Setting the share of Cd replaced by Mg to reach a chosen band gap in CdSe (zinc blende)

The task is to set the share of Cd replaced by Mg so that the band gap of CdSe (zinc blende) is 2.61 eV, give or take 0.10 eV. We use r2SCAN calculations in the unnamed code. The runs are limited to 0, 25, 50, 75 and 100 %.

We begin with a run at 50 %. It gives 2.05 eV. The value is too low. With only one run, we do not know which direction helps. We try 100 % next and get 3.33 eV. A straight line through the last two runs reaches the target at about 72 %. The nearest setting we can use is 75 %. It gives 2.62 eV. So the target of 2.61 eV is met within the tolerance. It took three runs.